Searching among crystals of space group Cmcm for a given minimum direct gap

Candidates from a set of 12 crystals of space group Cmcm are calculated in turn, with HSE06@PBE in GPAW 26.7.0, until one has a minimum direct gap within 0.10 eV of 4.80 eV. The geometries come from an earlier relaxation with PBE.

For all candidates, the mean atomic mass is known in advance. The values are as follows.

| candidate | mean atomic mass (u) |
|---|---|
| TaSbO5 | 54.7 |
| CsAu2I3 | 151.3 |
| KAu2Br3 | 112.1 |
| Lu3NbO7 | 66.3 |
| Al2SiO5 | 20.3 |
| RbAu2Br3 | 119.9 |
| SrHfO3 | 62.8 |
| NaHO | 13.3 |
| Y3NbO7 | 42.9 |
| SrHgTeO | 108.0 |
| CsAu2Br3 | 127.8 |
| LiNbO3 | 29.6 |

Among crystals of space group Cmcm, a higher mean atomic mass has mostly gone with a smaller minimum direct gap in earlier results. The choice of candidates follows this.

For the first candidate, KAu2Br3, the calculated minimum direct gap is 3.51 eV.

The value lies below the target. Next comes Lu3NbO7, which has a lower mean atomic mass, namely 66.3 u, and gives 4.85 eV.

The target was 4.80 eV. This crystal meets it within the tolerance, so the search stops here.